We have been working through 12 crystals of three elements to find one with a density of 6.103 g/cm³, within 0.500 g/cm³, by calculating the density of each candidate in turn with SevenNet-0 in SevenNet. For each candidate we already had the mean atomic mass, as shown in the following table.

```
candidate         mean atomic mass (u)
NbSiC (P4/nmm)                   44.33
BaHfO2 (R3m)                     86.95
NiCu2Ag (I4/mmm)                 73.41
HfWN2 (P-6)                      97.59
Au2O3F (R-3m)                    76.82
GaInO3 (R3c)                     46.51
GaNiPt6 (P4/mmm)                162.36
LiInTe2 (I-42d)                  94.24
Al2CuAg (P3m1)                   56.34
Ni2Pt3Ru (C2/m)                 133.95
In2SbP (R3m)                     95.59
Li2ICl (P4/mmm)                  44.06
```

The selection was guided by the trend seen earlier for crystals of three elements, in which a higher mean atomic mass mostly comes with a higher density.

The search opened with BaHfO2, which gave 7.042 g/cm³. Since the value lay above the target, the next candidate was Au2O3F, which has a lower mean atomic mass of 76.82 u, and its calculation returned 8.248 g/cm³. With Au2O3F, the result moved away from the target instead of toward it, a reminder that the mean atomic mass does not decide everything. The search continued. Since the value lay above the target, the next candidate was Al2CuAg, which has a lower mean atomic mass of 56.34 u, and its calculation returned 6.083 g/cm³. The target of 6.103 g/cm³ is therefore met by Al2CuAg, with a value of 6.083 g/cm³, and three runs were needed to find it.